**Setting the bulk modulus of BeS (zinc blende) with the strain along [111] under uniaxial stress: a worked example**

Here is our question. At which strain along [111] under uniaxial stress does the bulk modulus of BeS (zinc blende) reach 90 GPa, within 1 GPa? We answer it with PBEsol calculations in Quantum ESPRESSO. Keep in mind that only a few settings are available. They are -3, -1.5, 0, +1.5 and +3 %.

Our starting point is 0 %. There the calculation gives 98 GPa. This value is too high. One run does not tell us which way to go. So we make a second run at +3 %, which gives 90 GPa. The result is close enough to the target of 90 GPa. We can stop the search now.